### Search over shear strain between [100] and [010] for a target mean nearest-neighbour distance of Cu2Pd5 (C2/m)

Calculations with MEAM, performed in LAMMPS, were used to establish at which shear strain between [100] and [010] the mean nearest-neighbour distance of Cu2Pd5 (C2/m) came to 2.5529 Å within a tolerance of 0.0020 Å. The calculations were restricted to 0, +1.8, +3.6 and +5.4 %, and no other settings were available.

The first run, at 0 %, gave 2.5700 Å. Because the opening run sat at an extreme of the range and its result exceeded the target, the search continued from the one side left open. Setting +1.8 % was tried next and yielded 2.5536 Å. This met the target of 2.5529 Å within the tolerance, and no further runs were made.